We searched 11 crystals of four elements for a transverse speed of sound of 1.14 km/s (within 0.09 km/s). The transverse speed of sound of each candidate was computed in turn with MACE-MPA-0 in MACE 0.3.16.

The following table collects the mean nearest-neighbour distance for each candidate, as obtained in earlier calculations.

```
candidate     structure  mean nearest-neighbour distance (Å)
Ga6As3P2N          P3m1                                2.319
Mg2Cd2SeS3         Amm2                                2.520
ZrHf2C2N          P-3m1                                2.289
Co2Ni2RuSi10        R3m                                2.330
ScGa2BiO6            R3                                2.020
Zr6HfTaSi8           Pm                                2.573
GaIn3BiAs3         Amm2                                2.682
NiCuPdSn         Pmn2_1                                2.670
ZnCu2GeTe4         Ama2                                2.610
Mg4SiPbO8         F-43m                                1.913
YZnAlPd           F-43m                                2.882
```

In earlier results for crystals of four elements, candidates with a larger mean nearest-neighbour distance mostly had a lower transverse speed of sound, so we let the mean nearest-neighbour distance steer the search.

1. Calculating NiCuPdSn first, we find a transverse speed of sound of 2.05 km/s.
2. Since the value is too high, the next candidate should have a larger mean nearest-neighbour distance. We chose YZnAlPd, with 2.882 Å, and found 1.08 km/s.

The result falls within the tolerance, so this is the crystal the search was after.